**Finding a crystal with a given effective electron mass among crystals that contain scandium**

Using vdW-DF in SIESTA, we calculate the effective electron mass of 8 crystals that contain scandium one at a time until we find one that reaches 0.18 mₑ within 0.02 mₑ.

The table below gives the minimum direct gap of every candidate, taken from earlier calculations.

| candidate | minimum direct gap (eV) |
|---|---|
| YScIn2N4 (Fmmm) | 1.09 |
| ScAl3O6 (R3) | 5.09 |
| ScAlO3 (cubic perovskite) | 2.21 |
| Sc3AlInN5 (Cm) | 1.70 |
| ScBN2 (Pmma) | 1.36 |
| NaScO2 (I4_1/amd) | 3.49 |
| YSc3AlN5 (Cm) | 1.40 |
| Sc3AlGaN5 (Cm) | 1.61 |

Within crystals that contain scandium, earlier results show that a larger effective electron mass is mostly found together with a larger minimum direct gap, and we let this guide the choice. The search opens with ScAl3O6, whose calculated effective electron mass is 2.84 mₑ. As the last result is too high, we pick YScIn2N4, whose minimum direct gap of 1.09 eV is smaller, and find 0.17 mₑ. This crystal thus meets the target of 0.18 mₑ within the tolerance, and the search is complete after two runs.